Setting the mean nearest-neighbour distance of BaSr2MgGe2O8 (P-3m1) through the choice of biaxial strain in the (0001) plane

For BaSr2MgGe2O8 (P-3m1), the biaxial strain in the (0001) plane giving a mean nearest-neighbour distance of 1.951 Å within 0.001 Å is located with PBE calculations in the unnamed code. The accessible settings are limited to -4.5, -3, -1.5 and 0 %.

A first run at −1.5 % gives 1.948 Å. The value so far is too low. Since stretching a crystal usually moves its atoms apart, the next setting is 0 %, which gives 1.951 Å. This meets the target within tolerance, which ends the search.